Target for this search: a mean nearest-neighbour distance of 2.04 Å, within 0.03 Å, among 9 crystals that contain germanium. The candidates are calculated one by one with SevenNet-0 in SevenNet 0.13.0. The following table gives the known mean atomic mass of each candidate.

| candidate | structure | mean atomic mass (u) |
|---|---|---|
| SrGeTeS6 | P312 | 53.36 |
| Pt6SiGe2 | P-62m | 149.31 |
| GeSn2Pb | Pmm2 | 129.31 |
| Ga2SiGeO7 | Cm | 32.01 |
| ZnGeP2 | P-4m2 | 49.99 |
| Ge3As4 | P6_3/m | 73.94 |
| ScVGe4 | F222 | 64.40 |
| Co5Ni3Si3Ge5 | Pm | 57.38 |
| MgZnGeO3 | P3m1 | 35.05 |

Previous results for crystals that contain germanium point to a common tendency, namely that a higher mean atomic mass mostly accompanies a larger mean nearest-neighbour distance. This informs the choice.

1. First, ScVGe4 was calculated, giving 2.70 Å.
2. The result exceeds the target. The next candidate is therefore Ga2SiGeO7, whose mean atomic mass is lower at 32.01 u. Its result was 1.72 Å.
3. Drawing a straight line through the previous two results pointed to a mean atomic mass of about 42.59 u. Among those left, ZnGeP2 (49.99 u) was closest. Its result was 2.37 Å.
4. A linear estimate from the last two results placed the target at a mean atomic mass of about 40.86 u. The nearest candidate left was MgZnGeO3 (35.05 u), which gave 2.02 Å.

This identifies the crystal in question, and no further candidates were examined.